Change in volume per atom of mercury-doped crystals: search for a target value

Which of 15 mercury-doped crystals has a change in volume per atom of 1.4 %, within 0.1 %? The change in volume per atom is calculated with PBEsol in the unnamed code, one candidate at a time. The table lists the distance to the site's neighbours of each candidate from earlier calculations.

```
candidate   crystal structure                      defect  mean distance to neighbours (Å)
In2Pt            antifluorite  Hg-doped, cell of 24 atoms                           2.8053
Ta2AgSb3                P-4m2  Hg-doped, cell of 24 atoms                           2.8494
LaAlO3                   R-3c  Hg-doped, cell of 70 atoms                           2.1467
InAg2BiS4              Pmn2_1  Hg-doped, cell of 32 atoms                           2.5513
AlGa2InO6                  R3  Hg-doped, cell of 40 atoms                           2.2269
AlGa2In3P6               P31m  Hg-doped, cell of 36 atoms                           2.4955
GaInO3                     Cm  Hg-doped, cell of 30 atoms                           2.2709
ZnMoO4                   P2/c  Hg-doped, cell of 24 atoms                           2.2749
CdSe                rock salt  Hg-doped, cell of 32 atoms                           2.8508
InP                  wurtzite  Hg-doped, cell of 48 atoms                           2.5265
ZnAg2SiO4                  Pc  Hg-doped, cell of 32 atoms                           2.2397
BP                   wurtzite  Hg-doped, cell of 72 atoms                           2.3147
Ga3AlAs4                Pm-3m  Hg-doped, cell of 32 atoms                           2.7704
VGaC2                      Cm  Hg-doped, cell of 40 atoms                           2.2491
ZnS                    P6_3mc  Hg-doped, cell of 32 atoms                           2.4892
```

Among mercury-doped crystals, a larger distance to the site's neighbours has mostly gone with a smaller change in volume per atom in earlier results. The search uses this to pick the next candidate. Hg-doped InP comes first and gives a change in volume per atom of -0.2 %. This is too low, so a crystal with a smaller distance to the site's neighbours is next: Hg-doped GaInO3, at 2.2709 Å. It gives 0.9 %. A straight line through the last two results puts the target at a distance to the site's neighbours of about 2.1547 Å. Hg-doped LaAlO3 comes nearest among those left, at 2.1467 Å, and gives 2.9 %. By a straight line through the two latest results, the target lies near a distance to the site's neighbours of 2.2399 Å. The nearest remaining candidate is Hg-doped ZnAg2SiO4, with 2.2397 Å, which gives 2.0 %. With the value too high, the next candidate is Hg-doped VGaC2, with a larger distance to the site's neighbours (2.2491 Å). It yields 1.5 %. The search ends with this crystal, which meets the target of 1.4 % after five runs.